# Search over pressure for a chosen lattice parameter a of LiCuPbN2 (P-4m2)

For LiCuPbN2 (P-4m2), the pressure is varied until the lattice parameter a reaches 3.785 Å within 0.006 Å. All runs use SevenNet-l3i5 in SevenNet. Only the settings 0, 4, 8 and 12 GPa are supported for runs.

The search starts at 0 GPa, where the result is 3.833 Å. 4 GPa is chosen next because the value is too high and pressure usually shortens the lattice parameters. The calculation returns 3.788 Å. The result matches the target 3.785 Å within the tolerance, so no further runs are needed.